**Candidates among crystals of space group R-3m that contain fluorine with a prescribed bulk modulus**

We sought, among 11 crystals of space group R-3m that contain fluorine, one with a bulk modulus of 51.3 GPa, within 2.0 GPa. The bulk modulus was calculated for one candidate at a time, using PBEsol in VASP 6.6.1.

For each candidate, the table below lists the formation energy from earlier calculations.

| candidate | formation energy (eV/atom) |
|---|---|
| NaHF2 | -2.2942 |
| BaCdF4 | -2.9564 |
| BaSiF6 | -3.5826 |
| BaHgF4 | -2.6025 |
| YOF | -3.9767 |
| BaGeF6 | -3.1291 |
| LiHF2 | -2.3789 |
| Cs2HF | -1.4337 |
| LuTeF | -2.4264 |
| BaCaF4 | -3.8625 |
| KClF2 | -1.7093 |

For crystals of space group R-3m that contain fluorine, earlier results indicate that the bulk modulus is mostly lower where the formation energy is higher. This served as a guide in the search.

1. We began with Cs2HF, whose bulk modulus comes out as 16.5 GPa.
2. With the value below the target, we turned to LiHF2, whose formation energy is lower at -2.3789 eV/atom, giving 52.6 GPa.

Accordingly, this is the crystal being sought, found after two runs.